The aim is to find, among 13 crystals of space group Cmcm, one with a formation energy of −1.93 eV/atom, within 0.10 eV/atom. Candidates are calculated one after another with PBE+U in VASP. For each candidate, the mean atomic mass is already available:

```json
[
  {"candidate": "EuZn2In2Pd", "mean atomic mass (u)": 103},
  {"candidate": "Cr2Cd3O7", "mean atomic mass (u)": 46},
  {"candidate": "EuGaSn", "mean atomic mass (u)": 113},
  {"candidate": "HfInNiF7", "mean atomic mass (u)": 48},
  {"candidate": "Eu2Y3GaCo5", "mean atomic mass (u)": 85},
  {"candidate": "K3VSi2O7", "mean atomic mass (u)": 26},
  {"candidate": "Mn2SnO5", "mean atomic mass (u)": 39},
  {"candidate": "Na4VHgO5", "mean atomic mass (u)": 38},
  {"candidate": "EuIn4Cu", "mean atomic mass (u)": 112},
  {"candidate": "CoAuSnF7", "mean atomic mass (u)": 51},
  {"candidate": "BaGdAgTe3", "mean atomic mass (u)": 131},
  {"candidate": "KVZnF7", "mean atomic mass (u)": 29},
  {"candidate": "Gd2Al9Rh3", "mean atomic mass (u)": 62}
]
```

The search relies on a trend seen in earlier results for crystals of space group Cmcm. Those with a higher mean atomic mass mostly have a higher formation energy. The search starts with Gd2Al9Rh3, which gives −0.81 eV/atom. Since the value is too high, K3VSi2O7 is chosen next for its lower mean atomic mass, 26 u. It gives −2.74 eV/atom. By a linear estimate from the last two results, the target lies near a mean atomic mass of 41 u. The closest candidate left is Mn2SnO5 (39 u). It gives −1.95 eV/atom. This crystal is the one that was looked for, and the search ends after three runs.